Goal: find the strain along [1-100] under uniaxial stress at which Co2AgPd (P-6m2) has a density of 9.901 g/cm³, give or take 0.006 g/cm³. Method: PBE in VASP. Calculations were possible at -1.6, -0.8, 0, +0.8 and +1.6 %, and at no other settings.

Starting point 0 %, result 9.876 g/cm³. The value so far is too low. Since stretching a crystal usually lowers its density, the next run goes to -0.8 %, which gives 9.905 g/cm³.

Close enough to the target of 9.901 g/cm³. Done after two runs. An interpolation between runs puts exactly 9.901 g/cm³ at about -0.690 %.